# Matching a target effective electron mass within a set of crystals of space group P-43m that contain phosphorus

Among 11 crystals of space group P-43m that contain phosphorus, we look for one with an effective electron mass of 0.055 mₑ within 0.010 mₑ, calculating the effective electron mass with PBEsol in VASP for one candidate at a time. The table below collects the minimum direct gap of every candidate from earlier calculations.

```
candidate,minimum direct gap (eV)
Sn3P4,0.77
GaIn3P4,0.77
Al4As3P,1.23
B4Sb3P,0.83
KSrIn3P4,0.38
Au4PF,0.40
NaSrIn3P4,0.34
Al4AsP3,1.15
Ga4AsP3,1.15
In4AsP3,0.31
B4P3N,0.44
```

Earlier results for crystals of space group P-43m that contain phosphorus show that those with a larger minimum direct gap mostly have a larger effective electron mass. This guides the choice of candidates. We calculate Au4PF first and obtain 0.143 mₑ. To bring the result down, we take a crystal with a smaller minimum direct gap, namely In4AsP3 at 0.31 eV. Its result is 0.025 mₑ. A linear estimate from the last two results places the target near a minimum direct gap of 0.33 eV. The nearest remaining candidate is NaSrIn3P4 (0.34 eV), which yields 0.052 mₑ. The result matches the target within the tolerance, which identifies this crystal as the one sought.